# Tuning the band gap of Si3N4 (P6_3/m) through the strain along [0001] under uniaxial stress

The aim is to find the strain along [0001] under uniaxial stress at which the band gap of Si3N4 (P6_3/m) equals 4.084 eV to within 0.010 eV. I use LDA calculations carried out with SIESTA. All structures were relaxed with PBEsol prior to the calculations reported here. Calculations were feasible at -1.5, -1, -0.5 and 0 % and at no other setting.

A first calculation at 0 % results in 3.978 eV. My first result, obtained at one limit of the settings, was below the target. With only one direction left to explore, I ran -0.5 % next and obtained 4.091 eV. This matches the target of 4.084 eV within the tolerance, so I stopped the search after two runs.